Among 10 crystals that contain nickel, we look for a maximum atomic spin moment of 0.56 μB. Anything within 0.10 μB will do. The maximum atomic spin moment comes from r2SCAN calculations in Quantum ESPRESSO, done for one candidate after another. All structures had already been relaxed with PBEsol. The calculations here used those structures. From earlier calculations, we have the following values of density of states near the Fermi level.

```
candidate          DOS within 0.2 eV of the Fermi level (states/eV per atom)
FeNi3B2 (Fmm2)                                                         0.579
Co2NiIr (P4/mmm)                                                       0.740
MnFeCoNi (P4mm)                                                        0.717
Fe6NiPt (P4/mmm)                                                       0.578
Ni2AgAu (Pmm2)                                                         1.043
NbCoNiIr (Pmmm)                                                        0.343
CoNiCu (Cm)                                                            0.909
CoNi2 (CdI2 type)                                                      1.017
MnCoNiPt (Pmmm)                                                        0.540
FeNiPdPt (Pmmm)                                                        0.542
```

We can use a trend seen in crystals that contain nickel. Those with a higher density of states near the Fermi level mostly have a smaller maximum atomic spin moment. We begin with NbCoNiIr. Its calculated maximum atomic spin moment is 1.16 μB. Since the value exceeds the target, the next candidate should have a higher density of states near the Fermi level. This is MnCoNiPt, at 0.540 states/eV per atom, which yields 3.71 μB. Against expectation, MnCoNiPt moved us away from the target. The density of states near the Fermi level does not settle everything. We continue the search. Since the value exceeds the target, the next candidate should have a higher density of states near the Fermi level. This is Ni2AgAu, at 1.043 states/eV per atom, which yields 0.57 μB. We have found the crystal we were looking for. The search is over.